# Locating the strain along [0001] under uniaxial stress at which In6SbAs5 (P3m1) reaches a target density

Using GPAW 26.7.0 with r2SCAN, we locate the strain along [0001] under uniaxial stress at which In6SbAs5 (P3m1) reaches a density of 5.633 g/cm³ to within 0.004 g/cm³. The available settings are limited to -3, -2, -1 and 0 %.

We start at 0 % and obtain 5.572 g/cm³. The current value is too low. Since stretching a crystal usually lowers its density, the next run uses -1 % and gives 5.601 g/cm³. From a straight line through the two most recent runs, the target lies at roughly -2.1 %. At -2 %, the closest available setting, we find 5.631 g/cm³. The search therefore ends after three runs, since the result falls within the tolerance.

We summarize all of these runs in the table below, listed in the order in which they ran.

```
strain (%)  density (g/cm³)
0                     5.572
-1                    5.601
-2                    5.631
```